We looked for the thickness of a film with (100) faces that brings the work function of TaP2 (C2/m) to 3.880 eV, with a tolerance of 0.010 eV, using PBEsol in VASP 6.6.1. The runs were limited to 3.9, 7.7, 11.6 and 15.4 Å, so no other settings were available to us.

We started at 3.9 Å and got 4.244 eV.

The value from the first run, at the extreme setting, was too high. With only one direction left to go, we moved on to 7.7 Å. This run gave 3.921 eV.

The last step went the right way but not far enough, so we went on to 11.6 Å. It gives 3.886 eV.

We stopped here, since this result is within the tolerance. In total the search took three runs.